### Search over share of P replaced by Sb for the target mean nearest-neighbour distance of InP (zinc blende)

Runs with r2SCAN in VASP determine at which share of P replaced by Sb the mean nearest-neighbour distance of InP (zinc blende) equals 2.7033 Å, within 0.0100 Å. We can run calculations only at 0, 25, 50, 75 and 100 %.

At 50 %, the first calculation yields 2.6561 Å. Too low, and with only one run the right direction is unclear, so we probe 75 %, which returns 2.6976 Å. The search ends at 75 % with 2.6976 Å, close enough to 2.7033 Å, after two runs.